The aim is to find the biaxial strain in the (0001) plane at which TiPbSeC (R3m) has a minimum direct gap of 0.730 eV, to within 0.004 eV. The runs use rev-vdW-DF2 in VASP. The settings available for the runs are -1.5, -0.75, 0, +0.75 and +1.5 %, and no others.

Run one is at 0 %. It gives 0.770 eV. That is too high. One run does not show which way to go, so a second run follows at +1.5 %. It gives 0.731 eV. The value lies within the tolerance of the target, so no further runs are needed.